This section searches 16 crystals of space group P3m1 for one with a minimum optical phonon frequency of 44.7 cm⁻¹, within 5.0 cm⁻¹, calculating one candidate at a time with PET-OMat-S in UPET 0.3.1.

Earlier calculations give the following values of bulk modulus for the candidates.

\begin{tabular}{lr}
\hline
candidate & bulk modulus (GPa) \\
\hline
Ni3PdSiGe & 170 \\
CoCu2Ag & 132 \\
MoSiN2 & 238 \\
NiAgAu4Sn6 & 70 \\
AlCuIr & 169 \\
V3WSi2C2 & 208 \\
TaGeC2 & 177 \\
GeSn2Te2Se & 29 \\
AlGa2P3 & 77 \\
Mg2Zn4Te3S3 & 48 \\
Al4In4Sb5As3 & 46 \\
TiTa2AlCo8 & 197 \\
Al3CuPt & 122 \\
ScAl3Ga2N6 & 171 \\
Si4GeSn2C5 & 138 \\
ZrWC & 202 \\
\hline
\end{tabular}

In earlier results for crystals of space group P3m1, those with a higher bulk modulus were mostly the ones with a higher minimum optical phonon frequency. This is used to pick the next candidate.

1. Starting with AlCuIr, the calculation gives 84.3 cm⁻¹.
2. This is too high, so a crystal with a lower bulk modulus comes next: Al3CuPt, whose bulk modulus is 122 GPa. It gives 108.9 cm⁻¹.
3. With Al3CuPt, the result moved away from the target, so factors other than the bulk modulus play a part. The search goes on. With the value above the target, GeSn2Te2Se is tried next for its lower bulk modulus of 29 GPa. The result is 43.4 cm⁻¹.

That is close enough to 44.7 cm⁻¹, so the search stops after three runs.